Finding a crystal with a given net spin moment per atom among crystals that contain palladium

Here we search 12 crystals that contain palladium for one whose net spin moment per atom comes to 1.41 μB within 0.03 μB. Calculations with PW91 in SIESTA are run for one candidate at a time. Before these calculations, the structures had been relaxed with another method, PBE.

Before starting, it helps to look at the density of states near the Fermi level of the candidates, which earlier calculations have already provided.

| candidate | structure | DOS within 0.2 eV of the Fermi level (states/eV per atom) |
|---|---|---|
| MnFePd2 | Pmmm | 0.796 |
| Co3Ni2Pd2 | R3m | 1.318 |
| FeCoNiPd | Pmmm | 0.774 |
| FeNiPdPt | Pmmm | 0.796 |
| FeCoPd2 | Pmmm | 1.002 |
| Fe2Ni3Pd2Ru | Pmm2 | 0.949 |
| MnFeNiPd | Pmmm | 0.961 |
| CoPd | Fd-3m | 1.132 |
| FeCo2Pd | P4mm | 0.855 |
| Co5Pd3 | P-6m2 | 1.055 |
| FePd | WC type | 1.009 |
| FeNiPdIr | Pmmm | 0.874 |

Our choice was guided by earlier results for crystals that contain palladium, which show that those with a higher density of states near the Fermi level mostly have a smaller net spin moment per atom.

The calculation for FeNiPdPt, the first candidate, gives 1.19 μB. This is too low, so we next take a crystal with a lower density of states near the Fermi level: FeCoNiPd, whose density of states near the Fermi level is 0.774 states/eV per atom. It gives 1.42 μB. So this is the crystal that was sought, and the search ends at this point.